At which biaxial strain in the (001) plane does the volume per atom of TaAl5CuMo (P4/mmm) reach 14.28 Å³, within 0.04 Å³? I answer this with r2SCAN calculations in VASP. The settings I can compute are limited to -3, -2, -1 and 0 %.

My first run is at 0 %. It gives 14.98 Å³. So far the result is too high. Because stretching a crystal usually gives it more volume, the next run used -2 %. It gives 14.52 Å³. The linear estimate from the last two runs is about -3.0 %. I run the closest setting, -3 %, and get 14.28 Å³. It matches the target of 14.28 Å³ within the tolerance. Search complete.